Exercise: which of 15 crystals of space group I-42d has a band gap of 3.5 eV, within 0.1 eV? The band gap is calculated with LDA in FLEUR, one candidate at a time. Structure relaxation was done earlier, with PBEsol.

The mean atomic mass of each candidate is already known. It is listed below.

```
candidate	mean atomic mass (u)
SnS2	60.9
SnTe2	124.6
ZnGeAs2	72.0
MgSiP2	28.6
ZnSnAs2	83.5
GeS2	45.6
AgPN2	41.7
BeSiN2	16.3
MgZnO2	30.4
Si2SnC	46.7
SiS2	30.7
CuPN2	30.6
Si2GeC	35.2
LiGaTe2	83.0
LiPN2	16.5
```

Earlier results for crystals of space group I-42d show that those with a higher mean atomic mass mostly have a smaller band gap. We use this to choose the next candidate.

The first candidate is SiS2. Its band gap comes out as 2.8 eV.

Too low. We move to a lower mean atomic mass and choose LiPN2 (16.5 u). This gives 3.6 eV.

So this is the crystal we wanted. The search took two runs.